Searching crystals that contain magnesium for a target band gap

The question is which of 14 crystals that contain magnesium has a band gap of 3.5 eV. A tolerance of 0.2 eV is allowed. Each candidate is calculated one at a time with HSE06 in the unnamed plane-wave code. The volumes per atom below are taken from earlier calculations, one per candidate.

```
candidate          volume per atom (Å³)
Sr2MgSb2 (Cmc2_1)                34.202
Mg2InN (R-3m)                    17.097
MgTi2O5 (Cmcm)                   11.270
SrMgO2 (P4/mmm)                  13.866
Mg5CdSe6 (Cm)                    26.786
MgScAg2 (Heusler)                19.237
Mg3ZnC4N8 (R-3m)                 10.871
MgHgTe2 (I-42d)                  34.522
MgZnS2 (P3m1)                    21.338
Mg2ZnC3N6 (C2/m)                 10.859
MgSn2Sb2 (R-3m)                  28.301
Mg2ZnNiO4 (Pm)                   11.813
BaMgSi3 (I-4m2)                  22.270
MgZrTiO5 (Cmc2_1)                12.326
```

Earlier results for crystals that contain magnesium show a pattern. Those with a larger volume per atom mostly have a smaller band gap. This guides the choice. We start with Mg2ZnC3N6. The result is 4.4 eV. Too high. The next candidate needs a larger volume per atom. We take SrMgO2, at 13.866 Å³. The result is 3.4 eV. That is the crystal we wanted. The search took two runs.